Calculations with LDA in Quantum ESPRESSO 7.5 are used to determine the pressure at which Cu2WSe2S2 (Fmm2) reaches a band gap of 0.88 eV, allowing a deviation of 0.04 eV. The calculations start from crystal structures that had already been relaxed with PBE+D3(BJ). Calculations are available only at 0, 2, 4 and 6 GPa, so the answer can be given only in terms of these settings.

The first run, at 0 GPa, gives 1.11 eV. With the first run at one end of the range producing a value that was too high, only settings lying on one side were left to examine. Of these, 2 GPa came next, and the result was 0.88 eV. Since this agrees with the target of 0.88 eV within the tolerance, no further runs are needed.